The elastic constant C11 of crystals that contain lanthanum and a search for a set value

We look for a crystal among 12 crystals that contain lanthanum with an elastic constant C11 of 311.5 GPa. A result within 7.0 GPa counts. Each candidate is calculated on its own with PET-OMat-S in UPET 0.3.1. Earlier calculations give the volume per atom for each candidate. They are listed in the table below.

```
candidate          volume per atom (Å³)
La2AlBO6 (P4/mmm)                  10.3
Li6LaSc (R-3m)                     22.9
LaIn2N3 (P-3m1)                    14.8
LaGdPt4 (F-43m)                    19.8
LaBiS3 (P3m1)                      26.5
La3AlB (Pm-3m)                     29.5
LaLuFe4 (F-43m)                    16.4
LaEuVPO8 (I-4m2)                   14.6
LaGdCo4 (F-43m)                    15.7
La2MoO6 (P-31m)                    14.9
La2VMnO6 (R-3)                     12.8
LaVSO2 (P4/mmm)                    15.5
```

Among crystals that contain lanthanum, a larger volume per atom mostly goes with a lower elastic constant C11. This is known from earlier results. It guided my choice.

1. The search begins with La2VMnO6. Its elastic constant C11 is 229.2 GPa.
2. The result is below the target. The next candidate should have a smaller volume per atom. We choose La2AlBO6, at 10.3 Å³. It gives 309.4 GPa.

La2AlBO6 gives 309.4 GPa, which is close enough to 311.5 GPa. The search is finished after two runs.